## Locating a prescribed shear modulus within crystals that contain sodium

We seek, among 15 crystals that contain sodium, a crystal whose shear modulus is 35.40 GPa, to within 4.00 GPa. Candidates are calculated one after another with SevenNet-l3i5 in SevenNet 0.13.0.

The following table gives the mean nearest-neighbour distance of the candidates. The values come from earlier calculations.

\begin{tabular}{lr}
\hline
candidate & mean nearest-neighbour distance (Å) \\
\hline
NaZr2BiO6 (C2/m) & 2.0824 \\
NaAlSi (P4/nmm) & 2.7571 \\
NaSbO2 (R-3m) & 2.3988 \\
NaBeAs (P6\_3/mmc) & 2.5289 \\
K2Na2I2O (I4/mmm) & 2.6160 \\
NaLiS (half-Heusler) & 2.6848 \\
NaLaTiO4 (I4mm) & 2.0722 \\
NaYSi2O6 (P4/mmm) & 1.9283 \\
KNa2AsO4 (I-42m) & 2.0161 \\
NaLiY2S4 (Cm) & 2.6859 \\
Na2LiRh3O6 (C2/m) & 2.1488 \\
NaAuO (Cmme) & 2.0984 \\
KNa2Se3 (Amm2) & 2.8165 \\
Na2TaNbO6 (Fm-3m) & 2.1592 \\
NaMn2InS4 (I-42m) & 2.4803 \\
\hline
\end{tabular}

Among crystals that contain sodium, a larger mean nearest-neighbour distance has in earlier results mostly gone together with a lower shear modulus. The search draws on this tendency. Starting with NaLiY2S4, we obtain 26.56 GPa. This is too low, so a crystal with a smaller mean nearest-neighbour distance comes next. It is K2Na2I2O, with a mean nearest-neighbour distance of 2.6160 Å, and it gives 7.07 GPa. For K2Na2I2O, the value moved the wrong way. So the mean nearest-neighbour distance does not decide the matter alone. The search proceeds. Since the value is too low, the next candidate should have a smaller mean nearest-neighbour distance. For NaSbO2 (2.3988 Å), the result is 34.69 GPa. With this result the target is met within the tolerance. This crystal is the answer, and the search took three runs.